Which share of Zn replaced by Ga gives ZnN (zinc blende) the wanted density of states near the Fermi level

This search looks for the share of Zn replaced by Ga at which the density of states near the Fermi level of ZnN (zinc blende) comes to 0.437 states/eV per atom, within 0.010 states/eV per atom, using PBEsol in the unnamed code. Only the settings 0, 25, 50 and 75 % are available for runs.

We start at 0 % and obtain 0.707 states/eV per atom. Because the first run already sits at an extreme setting and its value is too high, the search can only move in one direction. The next run takes 25 % and yields 0.599 states/eV per atom.

Since the last step did not go far enough, the next run lies beyond it, at 50 %, and gives 0.481 states/eV per atom. We keep the direction and extend the step to 75 %. The result is 0.441 states/eV per atom. The result matches the target of 0.437 states/eV per atom within the tolerance, and the search stops after four runs.